Here 12 crystals that contain tungsten are searched for a formation energy of -0.571 eV/atom, within 0.020 eV/atom, with one candidate at a time calculated by PBE+D3(BJ) in GPAW 26.7.0. For every candidate the mean atomic mass is already known, as listed below.

<table>
<tr><th>candidate</th><th>structure</th><th>mean atomic mass (u)</th></tr>
<tr><td>HfW3Te3Se5</td><td>Pm</td><td>125.64</td></tr>
<tr><td>W2TeSe3</td><td>Pmm2</td><td>122.03</td></tr>
<tr><td>TaReW2S8</td><td>Pmm2</td><td>82.61</td></tr>
<tr><td>WSnTeS3</td><td>P-6m2</td><td>87.72</td></tr>
<tr><td>TaWSe2S2</td><td>C2/m</td><td>97.81</td></tr>
<tr><td>W2Mo2TeSe4S3</td><td>Pm</td><td>91.60</td></tr>
<tr><td>TaWTe2S2</td><td>Pm</td><td>114.02</td></tr>
<tr><td>ReW2MoS8</td><td>Pmm2</td><td>75.53</td></tr>
<tr><td>W3SeS5</td><td>Cm</td><td>87.87</td></tr>
<tr><td>HfVW2S8</td><td>Pmm2</td><td>71.13</td></tr>
<tr><td>NbWSeS3</td><td>Pmm2</td><td>75.32</td></tr>
<tr><td>NbW2MoSe5S3</td><td>Pm</td><td>87.30</td></tr>
</table>

Since earlier results for crystals that contain tungsten show a higher mean atomic mass mostly going with a higher formation energy, the candidates are chosen accordingly.

For TaWSe2S2, the first candidate, the result is -0.732 eV/atom. With the result below the target, TaWTe2S2 is chosen for its higher mean atomic mass of 114.02 u. It gives -0.575 eV/atom. Since this is within the tolerance of the target value, this crystal is the one that was looked for, found after two runs.